# Finding the biaxial strain in the (100) plane that gives Rb4HCl3 (P4/mmm) a chosen mean nearest-neighbour distance

Using Quantum ESPRESSO with PBEsol, we search for the biaxial strain in the (100) plane giving Rb4HCl3 (P4/mmm) a mean nearest-neighbour distance of 3.1111 Å, within 0.0020 Å. Runs can only be done at -1.5, -1, -0.5 and 0 %.

Starting at 0 %, the calculation yields 3.1530 Å. So far the result is too high. Given that stretching a crystal usually moves its atoms apart, -0.5 % is the natural next step, and it gives 3.1395 Å.

Linearly, the last two runs point to about -1.55 %. Running at -1.5 %, the nearest available, yields 3.1099 Å. Since this falls within the tolerance, no further run is needed.